## Tuning the electronic permittivity of LiAlO2 (R-3m) by share of Al replaced by Ga

This protocol describes a search for the share of Al replaced by Ga at which the electronic permittivity of LiAlO2 (R-3m) equals 3.510 within 0.030. All runs use PBEsol in VASP 6.6.1. Each run must use one of the settings 0, 33.3, 66.7 and 100 %. Other settings are not available.

The first run, at 100 %, gives 3.734. The first run used a setting at one end of the available range, and its result came out too high. Only settings on one side are left to try, so the next run uses 33.3 %. It gives 3.317. A straight line through the last two runs reaches the target at about 64 %. The nearest available setting is 66.7 %, which gives 3.527. The target is reached within the tolerance after three runs, and the search is complete.

All of the runs discussed so far are gathered below, in the order in which they were made.

```
share replaced (%),electronic relative permittivity
100,3.734
33.3,3.317
66.7,3.527
```